# Picking one of the crystals that contain caesium by its band gap

Out of 10 crystals that contain caesium, we wanted the one whose band gap is 1.00 eV, give or take 0.10 eV. Each candidate was calculated in turn with MS2, using GPAW. For the crystal structures, a relaxation with another method, PBE, was done first.

Before starting, we already had the mean atomic mass for all candidates, given in the following table.

| candidate | structure | mean atomic mass (u) |
|---|---|---|
| CsK3I2Br2 | I4/mmm | 83 |
| Cs2LiBi | Cmcm | 120 |
| CsRb | CsCl type | 109 |
| Cs2Na2PBr | P4mm | 70 |
| CsTlSnF6 | P3m1 | 63 |
| Cs2AgBi | Cmcm | 146 |
| CsRb3I2Br2 | I4/mmm | 100 |
| CsRb2KI2Br2 | I-4m2 | 95 |
| CsPbBr3 | cubic perovskite | 116 |
| CsPbBr3 | Amm2 | 116 |

The choice is guided by earlier results for crystals that contain caesium: in those, a higher mean atomic mass mostly came with a smaller band gap. Starting with CsRb2KI2Br2, the calculated band gap is 4.46 eV. That is too high, so the next candidate should have a higher mean atomic mass: Cs2AgBi, with a mean atomic mass of 146 u. It gives 0.96 eV. That is close enough to 1.00 eV, so the search stops with this crystal.